# Finding the pressure that gives Ta2O5 (Pmm2) a wanted lattice parameter b

The question is which pressure gives Ta2O5 (Pmm2) a lattice parameter b of 7.24 Å, to within 0.02 Å, and it is answered by PET-OMat-S calculations in UPET. Calculations are available only at 0, 5, 10 and 20 GPa, so the answer has to be chosen from among these settings.

Starting at 0 GPa, the result is 7.43 Å. The result up to now is too high. It is known that pressure usually shortens the lattice parameters, so the setting should be changed in that sense, and we therefore try 5 GPa, obtaining 7.33 Å. On a straight line through the last two points, the target lies at about 9.5 GPa. The closest setting we can use is 10 GPa, and there the result is 7.25 Å. This meets the target of 7.24 Å within the tolerance, which ends the search.